Goal: find the biaxial strain in the (001) plane that gives SiGeN2O (Cm) a band gap of 3.80 eV, to within 0.03 eV. Each run is a PBE calculation in VASP 6.6.1. Before the calculations, the structures were relaxed with LDA. The search is limited to -1.5, 0, +1.5 and +3 %. Runs at other settings are not possible.

A first calculation at +3 % returns 3.47 eV. The first run used an end setting and gave a value that was too low. Only settings on one side remain. The next is +1.5 %, which gives 3.65 eV. A linear estimate from the last two runs points to about +0.2 %. We run the nearest setting, 0 %, and get 3.81 eV. That is close enough to 3.80 eV. The search stops after three runs.